**Volume per atom across crystals of the CsCl type: finding a match to the target**

Among 13 crystals of the CsCl type, I looked for one with a volume per atom of 19.24 Å³ (within 0.80 Å³), calculating the candidates one after another with r2SCAN+rVV10 in VASP.

The mean atomic mass, known beforehand for all candidates, is given in the table below.

```
candidate  mean atomic mass (u)
KF                        29.05
BBi                      109.89
CdTe                     120.00
SnO                       67.35
CsI                      129.91
TlBr                     142.14
BAs                       42.87
CaSe                      59.52
CsH                       66.96
CuI                       95.22
LaAg                     123.39
LiF                       12.97
AlNi                      42.84
```

For crystals of the CsCl type, earlier results show that the volume per atom is mostly larger where the mean atomic mass is higher, so the search follows that trend.

First up is CdTe, with a result of 26.23 Å³. Being too high, this calls for a candidate with a mean atomic mass that is lower. BBi, at 109.89 u, gives 18.96 Å³. This is the one we were after, which ends the search after two runs.